Using r2SCAN in the unnamed plane-wave code, we look for the biaxial strain in the (110) plane that gives CuPd (CsCl type) a density of 10.510 g/cm³, within 0.030 g/cm³. Calculations are available only at the following settings: -1.5, 0, +1.5 and +3 %.

Starting at 0 %, we find 10.670 g/cm³. It helps here to recall that stretching a crystal usually lowers its density. The value obtained so far is too high, so the next run uses +3 %, on the side this indicates, and yields 10.336 g/cm³. A straight line through the last two runs reaches the target at about +1.4 %. The nearest setting available is +1.5 %, which gives 10.498 g/cm³. With this result inside the tolerance, the search is complete. It took three runs.

The table below lists every run described above, in the order in which it was made.

```
strain (%)	density (g/cm³)
0	10.670
3	10.336
1.5	10.498
```